# Selecting among crystals of space group P2/m that contain oxygen by minimum direct gap

Among 8 crystals of space group P2/m that contain oxygen, one is to be found whose minimum direct gap equals 4.1 eV within a tolerance of 0.1 eV. The candidates are calculated one after another, with r2SCAN in the unnamed code. Earlier calculations give the formation energy of the candidates, which is tabulated below.

| candidate | formation energy (eV/atom) |
|---|---|
| BaSrZrHfO6 | -3.605 |
| Y4S3O3 | -2.886 |
| Sc4S3O3 | -2.682 |
| Bi4S3O3 | -0.585 |
| ZrTi3O8 | -3.377 |
| KLaZrTiO6 | -3.375 |
| NaLaZrTiO6 | -3.350 |
| LiLaZrTiO6 | -3.312 |

The selection is guided by earlier results for crystals of space group P2/m that contain oxygen, in which a higher formation energy mostly accompanies a smaller minimum direct gap.

ZrTi3O8 is calculated first. The result is 2.4 eV.

This is too low, so a crystal with a lower formation energy is taken next: BaSrZrHfO6, whose formation energy is -3.605 eV/atom. It gives 4.1 eV.

Since the target of 4.1 eV is met within the tolerance, this crystal is taken as the answer.